Biaxial strain in the (001) plane needed for a chosen mean nearest-neighbour distance in SrCaTi2O6 (Cmcm)

This search uses PBEsol in CP2K 2026.2 to find out at which biaxial strain in the (001) plane the mean nearest-neighbour distance of SrCaTi2O6 (Cmcm) comes to 2.0750 Å, within 0.0010 Å. For this, the options are -1, 0, +1 and +2 %, with nothing outside that list.

We start at 0 %, which gives 2.0654 Å. The current value is too low. It is known that stretching a crystal usually moves its atoms apart, so +2 % is the sensible next setting. It gives 2.0818 Å. Drawing a straight line through the last two results puts the target near +1.2 %. We run the nearest available setting, +1 %, and get 2.0753 Å. This result is within tolerance, and the search is done.

All of the runs above appear in the following table, in order of execution.

| strain (%) | mean nearest-neighbour distance (Å) |
|---|---|
| 0 | 2.0654 |
| 2 | 2.0818 |
| 1 | 2.0753 |